## A search through crystals of three elements for a wanted volume per atom

In this section I try to find which of 15 crystals of three elements has a volume per atom of 11.005 Å³ to within 0.500 Å³, calculating the volume per atom of one candidate after another with PET-OMat-S in UPET.

The following table gives the mean atomic mass of each candidate, which was known before the search.

<table>
<tr><th>candidate</th><th>structure</th><th>mean atomic mass (u)</th></tr>
<tr><td>AlIn3P4</td><td>R3m</td><td>61.9</td></tr>
<tr><td>Sc3Ga2N5</td><td>Immm</td><td>34.4</td></tr>
<tr><td>AlInSi</td><td>half-Heusler</td><td>56.6</td></tr>
<tr><td>HfSnO4</td><td>I4_1/amd</td><td>60.2</td></tr>
<tr><td>Li2NiAs2</td><td>Cmcm</td><td>44.5</td></tr>
<tr><td>TiCoGe</td><td>P-62m</td><td>59.8</td></tr>
<tr><td>Mn3Zn2Tl</td><td>P4/mmm</td><td>83.3</td></tr>
<tr><td>NiAgO2</td><td>P6_3/mmc</td><td>49.6</td></tr>
<tr><td>Cd5Te2S3</td><td>R3m</td><td>91.3</td></tr>
<tr><td>ZnSiS3</td><td>R3c</td><td>37.9</td></tr>
<tr><td>Na3Ag3As2</td><td>R-3m</td><td>67.8</td></tr>
<tr><td>Al2FeIr</td><td>Heusler</td><td>75.5</td></tr>
<tr><td>Mg3Cd2O5</td><td>R-3m</td><td>37.8</td></tr>
<tr><td>Hf5SiN8</td><td>R-3m</td><td>73.8</td></tr>
<tr><td>AlIn3N4</td><td>Pm-3m</td><td>53.4</td></tr>
</table>

Since earlier results for crystals of three elements show that a higher mean atomic mass generally comes with a larger volume per atom, this was used as a guide in the search. I started with HfSnO4, and its volume per atom comes out as 13.237 Å³. Since the result is too high, I chose a crystal with a lower mean atomic mass next, namely AlIn3N4 (53.4 u), and it gives 12.101 Å³. Drawing a straight line through the last two results, the target would be reached at a mean atomic mass of about 46.8 u, so the nearest remaining candidate, Li2NiAs2 (44.5 u), was calculated next and gives 16.665 Å³. Contrary to the rule of thumb, the result for Li2NiAs2 went away from the target, showing that the mean atomic mass is not all that counts, and so the search carries on. Because the last result is too high, Sc3Ga2N5 was taken next, as its mean atomic mass of 34.4 u is lower, and the calculation gives 10.869 Å³. Since this result lies within the tolerance, this crystal is the one being looked for, and the search was complete after four runs.